Among 16 crystals of space group P-42m, the aim is a band gap of 1.9 eV (tolerance 0.1 eV). Candidates are calculated one by one using PBEsol in SIESTA. For each candidate, the mean nearest-neighbour distance is known from earlier calculations and is listed below.

<table>
<tr><th>candidate</th><th>mean nearest-neighbour distance (Å)</th></tr>
<tr><td>LiVCu2S4</td><td>2.247</td></tr>
<tr><td>Si14GeSn</td><td>2.384</td></tr>
<tr><td>ZnCdHg2Te4</td><td>2.699</td></tr>
<tr><td>Ga4As2PN</td><td>2.200</td></tr>
<tr><td>Zn2CdHgS4</td><td>2.396</td></tr>
<tr><td>Zr3HfO8</td><td>2.070</td></tr>
<tr><td>Al2GaInN4</td><td>1.950</td></tr>
<tr><td>HfTi3O8</td><td>1.907</td></tr>
<tr><td>Mg3Cd3Sb4</td><td>2.884</td></tr>
<tr><td>Li2VCuS4</td><td>2.256</td></tr>
<tr><td>Si14GePb</td><td>2.388</td></tr>
<tr><td>Mg3Cd3P4</td><td>2.624</td></tr>
<tr><td>Si6SnPb</td><td>2.455</td></tr>
<tr><td>Al4SbAs2P</td><td>2.466</td></tr>
<tr><td>HfSn3O8</td><td>2.051</td></tr>
<tr><td>Mg3Cd3As4</td><td>2.703</td></tr>
</table>

The choice of the next candidate follows a trend seen in earlier results for crystals of space group P-42m: a larger mean nearest-neighbour distance mostly accompanies a smaller band gap.

Starting with LiVCu2S4, we obtain a band gap of 1.0 eV. Since the value lies below the target, we choose HfSn3O8, a crystal with a smaller mean nearest-neighbour distance (2.051 Å). It returns 1.5 eV. To raise the result, the search moves to a smaller mean nearest-neighbour distance with Al2GaInN4 (1.950 Å), which gives 2.0 eV. The search concludes with this crystal, which matches the target.